Among 10 films with (010) faces that contain oxygen, we look for one with an ionisation energy of 3.84 eV within 0.10 eV. The ionisation energy is calculated for one candidate at a time with PBEsol in VASP 6.6.1. For each candidate, the mean nearest-neighbour distance has been calculated before. These values are summarised in the table that follows.

| candidate | crystal structure | film | mean nearest-neighbour distance (Å) |
|---|---|---|---|
| Mg5ZnO6(010) | Cmmm | 6.3 Å | 2.10 |
| TiO2(010) | Pbcn | 8.2 Å | 1.84 |
| TaVCdO6(010) | Cm | 3.7 Å | 1.82 |
| ZrTiPb2O6(010) | Amm2 | 4.0 Å | 1.98 |
| CaCdS2O8(010) | Amm2 | 3.5 Å | 1.63 |
| Cd2SnO4(010) | Pbam | 10.0 Å | 2.10 |
| KAgO2(010) | P2_1/c | 3.7 Å | 2.12 |
| KClO3(010) | P2_1/m | 8.4 Å | 1.73 |
| NbVO5(010) | Cm | 3.7 Å | 1.75 |
| NbGaO4(010) | Cmmm | 13.4 Å | 1.94 |

For films with (010) faces that contain oxygen, earlier results link the mean nearest-neighbour distance to the ionisation energy. Those with a larger mean nearest-neighbour distance mostly have a lower ionisation energy. The search makes use of this trend.

Starting with TaVCdO6(010), the result is 7.52 eV. This result is too high, so the next candidate should have a larger mean nearest-neighbour distance. It is KAgO2(010), with a mean nearest-neighbour distance of 2.12 Å, and gives 3.89 eV. This crystal is the one that was sought. Its value matches the target of 3.84 eV within the tolerance.